### Matching a target lattice parameter a within a set of crystals of space group Pm-3n

Using vdW-DF-cx in SIESTA, we work through 8 crystals of space group Pm-3n, one at a time, in search of a lattice parameter a of 4.972 Å within 0.010 Å. The mean atomic mass of each candidate is already known and appears in the following table.

```
candidate  mean atomic mass (u)
Nb3Au                     118.9
Zr3Au                     117.7
V3Au                       87.4
Ti3Pd                      62.5
Ta3Sb                     166.2
Ga3Au                     101.5
Ta3Au                     185.0
Ti3Cu                      51.8
```

The choice follows a trend from earlier results for crystals of space group Pm-3n: where the mean atomic mass is higher, the lattice parameter a is mostly larger as well. The search starts at Ta3Au, whose lattice parameter a is 5.196 Å. We continue with Nb3Au, whose mean atomic mass is lower at 118.9 u, because the last result is too high. This yields 5.191 Å. The result is too high. A lower mean atomic mass points to Ti3Pd, with 62.5 u, and the calculation gives 5.009 Å. To bring the result down, we take a crystal with a lower mean atomic mass, namely Ti3Cu at 51.8 u. Its result is 4.943 Å. After four runs, the search ends without a match. The results so far and the rule that guides the search place the wanted crystal at a mean atomic mass between 51.8 u and 62.5 u, yet none of the untried candidates falls in this range. The closest result is that of Ti3Cu, at 4.943 Å.